# The share of As replaced by P at which Al3Ga2InAs6 (Cm) reaches a given lattice parameter c

The runs below search for the share of As replaced by P that gives Al3Ga2InAs6 (Cm) a lattice parameter c of 9.4147 Å, allowing 0.0200 Å either way. They were done with PBEsol in VASP 6.6.1. Within this data set, results can only be looked up at 0, 16.7, 66.7, 83.3 and 100 %.

The search starts at 83.3 %, where the result is 9.3521 Å. Since the value is too low and the direction is not yet known, a second run is made at 16.7 %. The result is 9.5889 Å.

A straight line through the last two runs reaches the target at about 66 %. The nearest available setting is 66.7 %, which gives 9.4161 Å. That lies close enough to the target of 9.4147 Å, so no further runs are needed.